What pressure brings the volume per atom of P4S5 (P2_1/m) to 20.031 Å³? We accept anything within 0.100 Å³ and find it with r2SCAN+D3(BJ) calculations in GPAW. The settings we can run are 0, 1, 2 and 3 GPa, and those are the only ones available to us.

The first run is at 0 GPa, and it gives 22.704 Å³. The result is too high. It helps to recall that pressure lowers the volume per atom. Following that, we try 2 GPa, which gives 20.646 Å³. The linear estimate from the last two runs is about 2.6 GPa. We take 3 GPa, the nearest setting we have, which gives 19.992 Å³. This is close enough to 20.031 Å³, and we can stop after three runs.